## The biaxial strain in the (0001) plane that gives AlBAsN (P-6m2) a chosen volume per atom

At which biaxial strain in the (0001) plane does the volume per atom of AlBAsN (P-6m2) reach 15.41 Å³? A deviation of 0.02 Å³ is allowed. The runs use PBE+D3(BJ) in Quantum ESPRESSO. The settings at which a calculation may be performed are restricted to -0.5, 0, +0.5 and +1 %.

The search begins at 0 %. There the value is 15.15 Å³.

So far the result was too low. It is known that stretching a crystal usually gives it more volume. That pointed to +1 % as the next setting. The run gave 15.41 Å³. The value is close enough to the target. No further runs are needed.